The question is at which biaxial strain in the (001) plane the density of In2AsP (F-43m) reaches 5.173 g/cm³, within 0.008 g/cm³. Calculations with PET-OMat-S+D3(BJ) in UPET answer it. Values can be obtained at -2.4, -1.6, -0.8 and 0 %, but not in between.

A first run is made at 0 %. The result is 5.150 g/cm³. The next run uses -0.8 % and gives 5.189 g/cm³. This choice follows from the last result, which was too low, and from the fact that stretching a crystal usually lowers its density. The settings -0.8 % and 0 % are neighbours. The target of 5.173 g/cm³ lies between their results. Neither result is within the tolerance. The closest is -0.8 %, with 5.189 g/cm³. A straight line between the two results reaches the target at about -0.47 %.